Search for the biaxial strain in the (001) plane that brings the mean nearest-neighbour distance of Si2GeSn (Pmm2) to 2.4640 Å, within 0.0020 Å. The values are calculated with PBEsol in GPAW. The set of possible settings is fixed. It consists of 0, +1.5, +3 and +4.5 %.

Start at +3 %. Result: 2.4807 Å. Because stretching a crystal usually moves its atoms apart and the current value is too high, the next setting to try is 0 %. This yields 2.4498 Å.

A straight line through the last two runs reaches the target at about +1.4 %. The nearest available setting is +1.5 %. It gives 2.4653 Å. This lies within the tolerance. The search ends.